Screening point defects in crystals that contain nitrogen by change in volume per atom

We have 10 point defects in crystals that contain nitrogen. We want one with a change in volume per atom of 3.7 %, give or take 0.1 %. Each candidate is calculated in turn with PET-OMAD-S in UPET.

Earlier calculations give the distance to the site's neighbours of each candidate. The table lists these values.

<table>
<tr><th>candidate</th><th>crystal structure</th><th>defect</th><th>mean distance to neighbours (Å)</th></tr>
<tr><td>Sc3AlIn2N6</td><td>C2/m</td><td>8.33% C</td><td>2.2152</td></tr>
<tr><td>ScZr2InN4</td><td>R3m</td><td>Ga-doped, cell of 32 atoms</td><td>2.2180</td></tr>
<tr><td>Hf2Nb2PC2N</td><td>I4/mmm</td><td>B-doped, cell of 32 atoms</td><td>2.2544</td></tr>
<tr><td>Hf5C2N3</td><td>R-3m</td><td>S-doped, cell of 30 atoms</td><td>2.4768</td></tr>
<tr><td>GaIn3N4</td><td>P3m1</td><td>Mg-doped, cell of 32 atoms</td><td>2.1301</td></tr>
<tr><td>TiMoN</td><td>Imma</td><td>S-doped, cell of 30 atoms</td><td>2.2807</td></tr>
<tr><td>WMo3N4</td><td>P-6m2</td><td>25% S</td><td>2.4780</td></tr>
<tr><td>GaN</td><td>Cmc2_1</td><td>6.25% C, +1.2% biaxial strain in the (11-20) plane</td><td>1.9393</td></tr>
<tr><td>TaNb2N3</td><td>Pmn2_1</td><td>8.33% S</td><td>2.3344</td></tr>
<tr><td>Si2GeN4</td><td>R3m</td><td>Al-doped, cell of 28 atoms</td><td>1.8646</td></tr>
</table>

For point defects in crystals that contain nitrogen, distance to the site's neighbours and change in volume per atom tend to rise together. A larger distance to the site's neighbours mostly means a larger change in volume per atom. This trend steers the search. Starting with GaN with 6.25% C, we obtain 0.4 %. Below the target, so we move to a larger distance to the site's neighbours. Sc3AlIn2N6 with 8.33% C (2.2152 Å) yields 1.0 %. The last result is too low. So the next candidate has a larger distance to the site's neighbours: TaNb2N3 with 8.33% S, at 2.3344 Å. It gives 3.7 %. The target was 3.7 %. This crystal meets it, so the search stops here.